Which of 14 crystals that contain indium has a transverse speed of sound of 5.19 km/s, within 0.10 km/s? Each candidate is calculated in turn. The calculations use PBEsol in the unnamed plane-wave code.

For each candidate, the volume per atom is known from previous calculations. The table collects these values.

```
candidate     structure  volume per atom (Å³)
ScAlInN3           P3m1                10.684
CrIn2TeO8          Cmmm                11.746
Sc2Al2InN5         C2/m                10.356
AlIn3N4              Pm                14.086
In7Au4Sb          P-43m                23.680
GaInAg2TeSe3         P1                27.089
In3CoNi2           Cmmm                16.719
LuTa2InO8            P2                12.215
GaIn3Sb2P2          R3m                28.314
AlGaInAs3          P3m1                24.497
Sc3InO6              R3                11.826
Al5InSbAs4P          Cm                24.124
YSc2In2N5            P1                12.360
Al2InAs2P          P3m1                23.660
```

Earlier results for crystals that contain indium show a trend. Those with a larger volume per atom mostly have a lower transverse speed of sound. This guides the choice. The rule applies only to crystals that contain indium. GaIn3Sb2P2 is calculated first. Its transverse speed of sound is 2.26 km/s. This lies below the target. The search moves to a smaller volume per atom. The candidate is Sc2Al2InN5 (10.356 Å³), and it gives 5.16 km/s. This is the crystal sought. The search is complete.